The aim is to find the pressure at which the volume per atom of FeCo (CsCl type) reaches 11.097 Å³, within 0.040 Å³. Calculations with EAM in LAMMPS are used. Only the settings 0, 5, 10 and 15 GPa are accessible to the calculations.

A first run at 0 GPa gives 11.373 Å³. As the value is too high and pressure lowers the volume per atom, the next run uses 10 GPa. The result is 10.842 Å³.

By linear estimate from the last two runs, the target lies at about 5.2 GPa. The run at 5 GPa, the nearest setting available, gives 11.091 Å³. This is within tolerance of the target, 11.097 Å³, and the search ends after three runs.